Share of As replaced by N and the transverse speed of sound of GaAs (zinc blende): locating a target value

Find the share of As replaced by N for which the transverse speed of sound of GaAs (zinc blende) equals 2.85 km/s, within 0.03 km/s. The calculations use PET-MAD-S 1.6 and run in UPET. The allowed settings are 0, 25, 50, 75 and 100 %. We cannot run a calculation at any other setting.

The first run is at 100 %. It gives 4.25 km/s. The first run used a setting at one end of the range, and its value is too high. Only settings on one side remain. The next run uses 75 %. It gives 3.68 km/s. Fit a straight line to the last two points. The target falls at about 39 %. So the next run is at 50 %. It gives 3.11 km/s. The value moved toward the target but did not reach it. So we continue to 0 %. It gives 2.78 km/s. The target falls between the values at 0 % and 50 %. The next setting, 25 %, lies between them. It gives 2.86 km/s. This is within the tolerance, so the search ends. If we interpolate between the runs, the value 2.85 km/s lies at about 21.9 %.

The table below lists all runs described above, in the order in which they were made.

```
share replaced (%)  transverse speed of sound (km/s)
100                                             4.25
75                                              3.68
50                                              3.11
0                                               2.78
25                                              2.86
```